### The maximum zone-centre phonon frequency without LO shift of SrSe (rock salt) as a function of the biaxial strain in the (001) plane

At what biaxial strain in the (001) plane does the maximum zone-centre phonon frequency without LO shift of SrSe (rock salt) come to 162.08 cm⁻¹, within a tolerance of 2.00 cm⁻¹? This is settled by calculations at the PBEsol level in GPAW 26.7.0. Calculations are, however, available only at -3.6, -2.4, -1.2 and 0 %, so the answer must be drawn from these settings alone.

Starting at 0 %, one obtains 137.80 cm⁻¹.

At the extreme setting tried first, the value came out too low. This leaves only the settings on one side of it, and of these -1.2 % is the next to be tried, yielding 149.80 cm⁻¹.

A linear estimate from the last two points places the target near -2.4 %, so the next run is at -2.4 %, the closest setting available. It gives 162.23 cm⁻¹.

With the target met to within the tolerance, nothing further is required.